For CaGaPt (Pnma), the strain along [100] under uniaxial stress is varied until the calculated uniaxial stress equals 0.801 GPa within 0.200 GPa. All runs use r2SCAN in the unnamed plane-wave code. Calculations are available only at the following settings: -2, -1, +1 and +2 %.

A first calculation at -1 % yields -0.827 GPa. With the result too low, the next setting is chosen on the side indicated by physics: more stretching needs more tensile stress. The run at +2 % returns 1.336 GPa.

Using a linear estimate from the last two runs, the target lies at about +1.3 %. The nearest available setting, +1 %, gives 0.707 GPa. The result is close enough to the target, and the search stops after three runs.

All runs discussed in the preceding text are summarized in the table below, in order of execution.

| strain (%) | uniaxial stress (GPa) |
|---|---|
| -1 | -0.827 |
| 2 | 1.336 |
| 1 | 0.707 |